Using HSE06 in the unnamed plane-wave code, we calculated the formation energy for one candidate at a time in order to find which of 16 crystals that contain barium reaches -1.023 eV/atom within 0.100 eV/atom. Earlier calculations provide the volume per atom of each candidate. These are collected in the following table.

| candidate | volume per atom (Å³) |
|---|---|
| Ba2TaAlO6 (Fm-3m) | 12.6 |
| Ba3Ti2SnO9 (P-3m1) | 13.0 |
| BaSrCuO3 (Pmmn) | 15.7 |
| Ba2ZrSnO6 (Fm-3m) | 14.3 |
| Ba2ScRuO6 (Fm-3m) | 13.3 |
| BaMgF4 (Cmc2_1) | 14.8 |
| BaMgAl3 (I-4m2) | 25.1 |
| Ba2ZrHfO6 (P4/mmm) | 14.6 |
| BaYFe2O5 (P4/mmm) | 12.8 |
| BaSrCuO3 (Pmmm) | 15.8 |
| BaNiS3 (P6_3/mmc) | 21.7 |
| Ba2TiTaO6 (Fm-3m) | 13.1 |
| BaPb2 (Pnma) | 38.7 |
| Ba2SrCaAg4Bi4 (C2/m) | 31.0 |
| Ba2SrRuO6 (R-3) | 15.5 |
| Ba2Sn3O8 (C2/m) | 16.1 |

For crystals that contain barium, previous calculations indicate that those with a larger volume per atom mostly also have a higher formation energy, and the next candidate was chosen on this basis.

For the first candidate, BaYFe2O5, the calculation gave -2.473 eV/atom.

Since the value was too low, BaNiS3 was calculated next, its volume per atom of 21.7 Å³ being larger. The result was -1.035 eV/atom.

This crystal thus satisfies the target of -1.023 eV/atom and concludes the search.